We want to find the pressure at which SiO2 (P3_121) has an electronic permittivity of 2.61, give or take 0.01. To get there, we run PBE in Quantum ESPRESSO. We can only run it at 0, 3, 6 and 12 GPa, so those are the settings to pick from.

First try: 0 GPa, which gives 2.43.

Too low on the first try, and that was at the end of the range, so there is nothing further in that direction. We go to 6 GPa, which comes out at 2.61.

So we're within the tolerance, and that ends the search.